Adjustment of biaxial strain in the (001) plane to set the in-plane stress of TiSiO4 (F-43m)

The biaxial strain in the (001) plane is sought at which TiSiO4 (F-43m) has an in-plane stress of -0.64 GPa, with a tolerance of 0.10 GPa. Calculations with SevenNet-0+D3(BJ) in SevenNet decide the question. Only the settings -1.5, -0.75, +0.75 and +1.5 % can be computed.

The first run, at +0.75 %, gives 0.60 GPa. Present result: too high. Relevant relation: more stretching needs more tensile stress. Next setting: -0.75 %. Result at -0.75 %: -0.60 GPa. The result, -0.60 GPa at -0.75 %, lies within the tolerance. The search ends after two runs.